## A crystal with a chosen minimum direct gap among crystals of space group P3m1 that contain chlorine

To identify which of 12 crystals of space group P3m1 that contain chlorine has a minimum direct gap of 1.839 eV within 0.100 eV, we calculate the candidates one at a time with PBEsol in GPAW. Earlier calculations provide the formation energy for every candidate, as the following table shows.

| candidate | formation energy (eV/atom) |
|---|---|
| Ag2ICl | −0.356 |
| Cu2BrCl | −0.369 |
| CsTiTlCl6 | −1.653 |
| Cu4BrCl3 | −0.393 |
| Ag2BrCl | −0.383 |
| Cu2ICl | −0.305 |
| CuAgCl2 | −0.400 |
| Li2ICl | −1.592 |
| CuAgBrCl | −0.374 |
| Ca2SbCl | −1.490 |
| LiCuBrCl | −1.034 |
| Li2BrCl | −1.757 |

For crystals of space group P3m1 that contain chlorine, earlier results link a higher formation energy to a smaller minimum direct gap in most cases, which directs the search.

Starting with Li2ICl, we find a minimum direct gap of 3.850 eV.

This is too high, so we turn to a crystal with a higher formation energy: LiCuBrCl, with −1.034 eV/atom, gives 1.267 eV.

This is too low, so we turn to a crystal with a lower formation energy: Ca2SbCl, with −1.490 eV/atom, gives 1.363 eV.

Search terminated without result. From the results so far and the search rule, the sought crystal should have a formation energy between −1.592 eV/atom and −1.490 eV/atom. None of the untried candidates falls in this interval. Closest value obtained: 1.363 eV, for Ca2SbCl.